The question is which of 13 sheets that contain bromine reaches an electron affinity of 5.182 eV, within 0.100 eV. Candidates are calculated one after another using HSE06@PBE in GPAW 26.7.0. Relaxation was done separately, with PBEsol, ahead of these calculations.

Known band gap of the candidates, taken from earlier calculations:

\begin{tabular}{lr}
\hline
candidate & band gap (eV) \\
\hline
CaGeBr5Cl & 2.9 \\
ZrBrN & 2.9 \\
ZnSnBr6 & 3.2 \\
ZnSnI2Br4 & 2.5 \\
Mg2SnBr6 & 3.7 \\
ZnSnI4Br2 & 2.0 \\
ZnSiBr6 & 3.6 \\
CdHgBr4 & 3.4 \\
In4Br3Cl & 2.8 \\
In4BrCl3 & 3.1 \\
HgGeBr6 & 2.5 \\
BiSbBr6 & 3.3 \\
Sb2BrClO2 & 2.8 \\
\hline
\end{tabular}

The choice follows earlier results for sheets that contain bromine: those with a larger band gap mostly have a smaller electron affinity.

First candidate: CdHgBr4, with an electron affinity of 4.297 eV.

To raise the result, the next crystal has a smaller band gap: CaGeBr5Cl, at 2.9 eV. Its calculation gives 5.122 eV.

That matches the target of 5.182 eV within the tolerance. Search done after two runs.